# Controlling the minimum direct gap of W2TeSe3 (single layer) through the strain along the line at right angles to a shortest lattice vector under uniaxial stress

A search was made for the strain along the line at right angles to a shortest lattice vector under uniaxial stress at which the minimum direct gap of W2TeSe3 (single layer) equals 1.405 eV to within 0.005 eV, using PBE as implemented in CP2K. Only the settings 0, +0.75, +1.5 and +2.25 % can be examined, as the runs are restricted to these values.

Starting at +2.25 %, the calculation gives 1.299 eV.

With the first run placed at one end of the range of settings and its result too low, the remaining candidates all lay on one side, and the following run, at +1.5 %, gave 1.337 eV.

From the last two runs, a linear estimate puts the target at roughly +0.16 %. The closest setting that can be used is 0 %, where the value is 1.405 eV.

That result falls within the tolerance, which brought the search to an end.